We seek the biaxial strain in the (001) plane at which Zn2SeS (P-4m2) attains a minimum direct gap of 1.452 eV to within 0.005 eV, determining it through PBEsol calculations in VASP 6.6.1. Only the settings -1, 0, +1 and +2 % are accessible to the calculations, which restricts the comparison to these points.

The opening run is made at -1 % and returns 1.547 eV. A value that is too high at the very end of the range leaves only the settings on one side to be tried, and the search accordingly moved to 0 %, where the result was 1.546 eV. Since the change so far is in the right sense but too small, the calculation is repeated further along at +1 % and yields 1.533 eV. The previous step fell short, though in the correct direction, and a run at +2 % beyond it gives 1.451 eV. As this result falls within the tolerance around the target of 1.452 eV, the search stopped at this point. Exactly 1.452 eV would, by interpolation between the runs, be attained near +1.99 %.